At what strain along [111] under uniaxial stress does the density of CsMgF3 (cubic perovskite) reach 4.76 g/cm³, within 0.01 g/cm³? We answer this with PBE+D3(BJ) calculations in VASP 6.6.1. Runs are limited to -3, -1.5, 0, +1.5 and +3 %, and no intermediate settings are available.

The initial calculation at -1.5 % yields 4.80 g/cm³.

Physically, stretching a crystal usually lowers its density. As the value so far is too high, the next run was made with +1.5 %, which yields 4.72 g/cm³.

A linear estimate from the last two results places the target near 0.0 %. We therefore run at 0 %, the closest available setting, and obtain 4.76 g/cm³.

The result is within the tolerance of the target value, so no further runs are needed.